At which biaxial strain in the (001) plane does the density of TiO2 (I4_1/amd) reach 3.919 g/cm³, within 0.005 g/cm³? We answer this with a series of r2SCAN calculations in the unnamed plane-wave code. Because the runs could be performed only at -3, -1.5, 0, +1.5 and +3 %, the search for the wanted value is restricted to these settings.

A first calculation at 0 % gives 3.880 g/cm³. The value so far was too low. Because stretching a crystal usually lowers its density, the next run used -1.5 %, which gave 3.908 g/cm³.

The direction was right, the distance not yet sufficient, so the next run at -3 % gives 3.932 g/cm³. The search ended without a match. The target of 3.919 g/cm³ lies between the results for -3 % and -1.5 %, which are adjacent among the available settings, yet both miss it by more than the tolerance. The nearest result is 3.908 g/cm³, for -1.5 %, and linear interpolation places the target at about -2.2 %.